Screening of crystals of space group I-4m2 that contain phosphorus by band gap

Among 8 crystals of space group I-4m2 that contain phosphorus, a crystal with a band gap of 2.070 eV, within 0.050 eV, is sought. Calculations with HSE06 in the unnamed code are carried out for one candidate after another. The structures used here were obtained beforehand by relaxation with r2SCAN.

Known values of the mean atomic mass for the candidates are given in the following table.

```
candidate   mean atomic mass (u)
In3SbP2                       88
Ga2CuPSe2                     65
In2CuPSe2                     80
Al2In3P5                      55
Al2CuPSe2                     51
Y2CuPSe2                      72
AlGa2In2P5                    55
In3AsP2                       80
```

A trend known from earlier results for crystals of space group I-4m2 that contain phosphorus was used: a higher mean atomic mass mostly goes with a smaller band gap. In2CuPSe2 is calculated first. A band gap of 0.795 eV is obtained. With the result too low, Al2In3P5 is taken next, as its mean atomic mass of 55 u is lower. It gives 2.056 eV. The target of 2.070 eV is matched within the tolerance by this crystal, and the search was closed after two runs.